**Search among silver-doped crystals for a given substitution energy**

Among 11 silver-doped crystals, the workflow seeks one with a substitution energy within 0.20 eV of 0.85 eV, calculating the substitution energy with PBEsol in the unnamed code for one candidate at a time. From earlier calculations, the candidates have the following values of distance to the site's neighbours:

```
candidate   crystal structure                                                               defect  mean distance to neighbours (Å)
MgIn2S4                spinel                                           Ag-doped, cell of 28 atoms                             2.47
Zn2Cd2HgS5                R3m                                           Ag-doped, cell of 40 atoms                             2.49
LaGa3Cu                  I4mm                                           Ag-doped, cell of 25 atoms                             2.54
Ni2PtIrSi4                 Pm                                           Ag-doped, cell of 32 atoms                             2.66
MgZnO2                 Pmc2_1                                           Ag-doped, cell of 32 atoms                             2.19
Sr2InPd2                 C2/c                                           Ag-doped, cell of 30 atoms                             2.79
FeSb3                    Im-3                                           Ag-doped, cell of 32 atoms                             2.71
PbTiO3                   P4mm                                           Ag-doped, cell of 40 atoms                             2.05
LaAu                     Cmcm  Ag-doped, −0.5% biaxial strain in the (001) plane, cell of 24 atoms                             3.15
CuPd                CsCl type                                           Ag-doped, cell of 32 atoms                             2.59
ZnS               zinc blende                                           Ag-doped, cell of 54 atoms                             2.44
```

Within silver-doped crystals, candidates with a larger distance to the site's neighbours have mostly shown a lower substitution energy in earlier results, which directs the selection. First, Ag-doped PbTiO3 is calculated. Its substitution energy is 11.05 eV. Next, with a larger distance to the site's neighbours: Ag-doped Sr2InPd2 (2.79 Å), giving 0.87 eV. The search stops here, since this crystal matches 0.85 eV.